Among 15 crystals that contain aluminium, one with a band gap of 1.090 eV (tolerance 0.100 eV) is sought. The band gap is calculated candidate by candidate using HSE06 in VASP 6.6.1. The geometries come from an earlier relaxation with r2SCAN.

Each candidate's mean atomic mass is available beforehand and is given in the table.

| candidate | mean atomic mass (u) |
|---|---|
| AlBAsN (P3m1) | 32 |
| Sc3AlInN5 (R3m) | 35 |
| AlGa3TlSb5 (R3m) | 105 |
| Al2GaAs2P (Cm) | 51 |
| AlGaInP3 (Imm2) | 51 |
| Al4Sb2AsP (Cm) | 57 |
| AlGa2P3 (P3m1) | 43 |
| Al2In2As3N (Amm2) | 65 |
| V2AlGaO8 (P-1) | 27 |
| LaTiAlPbO6 (P4/nmm) | 52 |
| Sc3AlInN5 (Imm2) | 35 |
| Ti3Al3CoIr2Ru3 (Imm2) | 81 |
| Al3GaSb2As2 (Amm2) | 68 |
| AlGaCu2O4 (Imm2) | 36 |
| AlIn3SbAs2P (Amm2) | 84 |

Among crystals that contain aluminium, a higher mean atomic mass has mostly gone with a smaller band gap in earlier results. The search uses this to pick the next candidate.

The first calculation, for AlGaInP3, gives a band gap of 2.249 eV. The value is above the target. The next candidate has a higher mean atomic mass: Ti3Al3CoIr2Ru3, at 81 u, which gives 0.651 eV. The last two results, joined by a straight line, reach the target at a mean atomic mass of approximately 73 u. The next candidate is therefore Al3GaSb2As2 (68 u), giving 1.184 eV. This crystal is therefore the one that was looked for, and no further candidates need checking.